Problem: at which share of Ga replaced by Al does the lattice parameter c of Ga2TeSe (P-6m2) reach 16.263 Å, to within 0.020 Å? We answer this with PET-OMat-S+D3(BJ) calculations in UPET. Keep in mind that calculations are available only at 0, 25, 50, 75 and 100 %, so the answer has to be one of these settings.

At 75 %, the first calculation yields 16.510 Å. The value is above the target. With only one point we cannot yet tell the direction, so we try 50 %, which gives 16.390 Å.

Fitting a straight line to the last two results suggests 24 %. Rounding to the nearest available setting, we run 25 % and get 16.267 Å. That is within the tolerance, which ends the search after three runs.

All runs discussed so far are collected below in the order in which they were made.

```
share replaced (%)   c (Å)
75                  16.510
50                  16.390
25                  16.267
```